**Determination of the share of B replaced by Ga at which BAs (wurtzite) attains a specified mean nearest-neighbour distance**

Which share of B replaced by Ga gives BAs (wurtzite) a mean nearest-neighbour distance of 2.09 Å, to a tolerance of 0.02 Å? Runs with MACE-MPA-0 in MACE settle the question. Calculations are available at the following settings only: 0, 33.3, 66.7, 83.3 and 100 %.

The first calculation, at 66.7 %, yields 2.25 Å. The result lies above the target. To learn which way to go, a second calculation is made at 83.3 %, giving 2.34 Å. Drawing a straight line through the two latest results gives roughly 37 %. The run is made at 33.3 %, the nearest available, and returns 2.15 Å. The change was in the right direction but too small, and 0 %, further along, is tried next, giving 2.09 Å. That result lies within the tolerance, and the search is complete.